Which strain along [001] under uniaxial stress gives WMoO6 (Imma) a volume per atom of 13.588 Å³, within 0.020 Å³? Runs with LDA in Quantum ESPRESSO 7.5 settle it. You can run the calculation at 0, +1.2, +2.4 and +3.6 %, but at no other setting.

At +3.6 %, the first result is 13.906 Å³. The current result is too high. Because stretching a crystal usually gives it more volume, the step goes to +1.2 %. It gives 13.688 Å³. A straight line through the last two results points to roughly +0.1 %. We take 0 %, the nearest setting available, and get 13.583 Å³. The result is close enough to 13.588 Å³, and the search ends here.